Matching a required density of states near the Fermi level within a set of crystals of space group I4mm

This search looked for a crystal among 12 crystals of space group I4mm whose density of states near the Fermi level was 0.566 states/eV per atom to within 0.020 states/eV per atom. Each candidate was calculated separately with TPSS in VASP. All structures used here had been relaxed beforehand with PBEsol. The candidates and their known mean atomic mass were as follows.

| candidate | mean atomic mass (u) |
|---|---|
| WSiGe | 94.85 |
| ZrHf2C2N | 81.04 |
| CaRu2AsP | 69.62 |
| CaCr2AsP | 49.99 |
| TaVS5 | 56.03 |
| CaFe2AsP | 51.53 |
| Hf2NbC2N | 81.32 |
| CaMn2AsP | 51.17 |
| ZrRuPb2O6 | 70.27 |
| TaVSe5 | 89.54 |
| CaCo2AsP | 52.77 |
| TaSbSe5 | 99.65 |

Earlier results for crystals of space group I4mm showed that those with a higher mean atomic mass mostly had a lower density of states near the Fermi level. This guided the choice of candidates.

The search began with CaRu2AsP, whose density of states near the Fermi level came out as 0.289 states/eV per atom. Being too low, the value called for a crystal with a lower mean atomic mass. CaCr2AsP, at 49.99 u, was chosen and gave 0.851 states/eV per atom. The last two results, joined by a straight line, suggested a mean atomic mass of about 59.94 u. The next run was therefore for TaVS5, at 56.03 u, and gave 0.557 states/eV per atom. Its result lay close enough to the target of 0.566 states/eV per atom, so this was the crystal that was looked for.